Finding a target lattice parameter c for Mg3Zn4CdO8 (Pm) by varying the pressure

At which pressure does the lattice parameter c of Mg3Zn4CdO8 (Pm) reach 5.67 Å, within 0.01 Å? We answer this with calculations using PBE in VASP 6.6.1. Runs are available at 0, 3, 6 and 12 GPa and at no other settings.

To begin, we try 0 GPa. The result is 5.76 Å.

It helps to recall that pressure usually shortens the lattice parameters. With the value too high, this points us toward 3 GPa, which gives 5.71 Å.

Drawing a straight line through the last two results, we expect the target near 5.4 GPa. We run at 6 GPa, the closest setting we can use, and get 5.67 Å.

This result is close enough to the target, so the search stops after three runs.